Screening of crystals that contain indium for a given band gap

Among 11 crystals that contain indium, we searched for one with a band gap of 1.416 eV to within 0.070 eV. Each candidate was calculated in turn with r2SCAN as implemented in the unnamed code.

Each candidate is listed below with its known mean atomic mass.

```
candidate            mean atomic mass (u)
InSn (I-4m2)                       116.76
Ti2InN (P6_3/mmc)                   56.14
Na2In3AgS6 (C2/m)                   57.56
MgIn2 (Cmmm)                        84.65
InHgPSe (R3m)                      106.34
Al2Ga5InN8 (P-42m)                  39.34
AlIn4As5 (R3m)                      86.09
Zr3HfIn6Au6 (I-42m)                145.18
Al3InP4 (Pmm2)                      39.96
GaInB2N4 (P3m1)                     32.77
AlGa2InP4 (P3m1)                    50.64
```

For crystals that contain indium, earlier results indicate that the band gap is mostly smaller where the mean atomic mass is higher. The choice of candidates follows this trend. We started with Na2In3AgS6, which gave 1.296 eV. With the result below the target, we turned to AlGa2InP4, whose mean atomic mass of 50.64 u is lower. It yielded 1.434 eV. It is therefore the crystal that was looked for. The search required two runs.